# Selecting from crystals of space group I-4 by effective hole mass

Which of 8 crystals of space group I-4 has an effective hole mass of 0.407 mₑ, within 0.090 mₑ? The search answers this by calculating one candidate at a time with SCAN in VASP.

The band gap of each candidate is known from earlier calculations. The table lists these values.

| candidate | band gap (eV) |
|---|---|
| GaInHgTe4 | 0.67 |
| ZrHf2TiO8 | 3.77 |
| MgCdGe2As4 | 0.58 |
| AlGaIn2N4 | 1.33 |
| Sc2CdS4 | 2.69 |
| BaWMoPbO8 | 3.80 |
| YGa2InN4 | 1.64 |
| NaGa2AgTe4 | 0.96 |

The choice of candidates is guided by earlier results. For crystals of space group I-4, those with a larger band gap mostly have a larger effective hole mass.

1. The search starts with YGa2InN4. The result is 1.312 mₑ.
2. The value is above the target. The next candidate should have a smaller band gap. GaInHgTe4 has 0.67 eV, and it gives 0.173 mₑ.
3. A straight line through the last two results puts the target at a band gap of about 0.87 eV. Among the remaining candidates, NaGa2AgTe4 comes nearest, at 0.96 eV. It gives 0.257 mₑ.
4. A linear estimate gives about 1.48 eV for the band gap. Among the remaining crystals, AlGaIn2N4 at 1.33 eV is nearest. It gives 0.409 mₑ.

The tolerance is met. The search ends after four runs.